Which pressure brings the mean nearest-neighbour distance of Si3Ge3PbC (R3m) to 2.160 Å, within 0.003 Å? Calculations with PBE, carried out in Quantum ESPRESSO 7.5, settle this. The settings open to calculation are 0, 1.5, 3 and 6 GPa.

We begin at 0 GPa. The result is 2.208 Å.

The current value is too high. Since pressure usually brings the atoms closer together, the setting should move accordingly. The next run uses 1.5 GPa. Its value is 2.195 Å.

A straight line through the last two runs reaches the target at about 5.5 GPa. The nearest available setting is 6 GPa, and it gives 2.158 Å.

With this result the target is met within the tolerance. In total the search took three runs.